# Searching aluminium vacancies for a target defect formation energy

The aim is to find, among 16 aluminium vacancies, one whose defect formation energy comes to 6.03 eV, within 0.40 eV. I ran PBE in VASP for one candidate at a time. Each candidate's outward shift of the neighbours is known from earlier calculations and is given in the following table.

| candidate | crystal structure | defect | mean outward shift of neighbours (Å) |
|---|---|---|---|
| ZnAl6 | R-3m | Al vacancy (site 2 of 3), cell of 27 atoms | -0.03 |
| AlInSbAs | P222_1 | Al vacancy, cell of 31 atoms | -0.28 |
| Al5GaIn2N8 | P3m1 | Al vacancy (site 4 of 5), cell of 47 atoms | 0.35 |
| Al3Ga3As5N | Pmm2 | Al vacancy (site 3 of 3), cell of 23 atoms | -0.15 |
| AlAg | R-3m | Al vacancy, cell of 31 atoms | -0.02 |
| Al5AgS8 | F-43m | Al vacancy (6-fold site), cell of 27 atoms | 0.03 |
| BaSrAl7Ge | P4mm | Al vacancy (site 4 of 5), cell of 29 atoms | -0.20 |
| Al3GaO6 | R3 | Al vacancy (site 3 of 3), cell of 39 atoms | 0.18 |
| GaAlAs2 | Cm | Al vacancy (site 2 of 3), cell of 23 atoms | -0.11 |
| Al2In3P5 | Imm2 | Al vacancy, cell of 29 atoms | -0.06 |
| AlGaCu2O4 | P-3m1 | Al vacancy, cell of 31 atoms | 0.17 |
| HfNb3Al2C2 | P3m1 | Al vacancy (next to 6 Al and 6 Nb), cell of 31 atoms | -0.02 |
| Al2Ga2GeO8 | Cm | Al vacancy (4-fold site), cell of 25 atoms | 0.19 |
| ZrHfAl4C5 | R3m | Al vacancy (site 3 of 4), cell of 32 atoms | 0.04 |
| Hf2AlW2C3 | P-3m1 | Al vacancy, cell of 47 atoms | 0.02 |
| AlGaIn2P4 | Pmm2 | Al vacancy, cell of 31 atoms | -0.06 |

The choice of candidates follows earlier results for aluminium vacancies: there, those whose outward shift of the neighbours is larger mostly have a defect formation energy that is higher as well.

I started with the Al vacancy in Hf2AlW2C3, whose defect formation energy came out as 2.53 eV. The result was below the target, so the next run was the Al vacancy in Al3GaO6, with its larger outward shift of the neighbours of 0.18 Å. It gave 11.61 eV. From a linear estimate through the last two results, the target lies near an outward shift of the neighbours of 0.08 Å. The closest remaining candidate is the Al vacancy in ZrHfAl4C5, at 0.04 Å. It gave 6.07 eV. The value is close enough to 6.03 eV, so this crystal is the one I wanted, found after three runs.